Calculations with PBE, carried out in CP2K 2026.2, were used to determine the strain along [100] under uniaxial stress at which the density of BaCaTi2O6 (Imm2) equals 4.77 g/cm³ within 0.01 g/cm³. Results exist for the settings -3, -2, -1 and 0 % only. Intermediate settings were not computed.

The first run, at 0 %, gives 4.73 g/cm³.

As stretching a crystal usually lowers its density, and the value obtained so far was too low, the search continued with -1 %. The result was 4.77 g/cm³. The result is close enough to 4.77 g/cm³, so no further runs are needed. The search took two runs.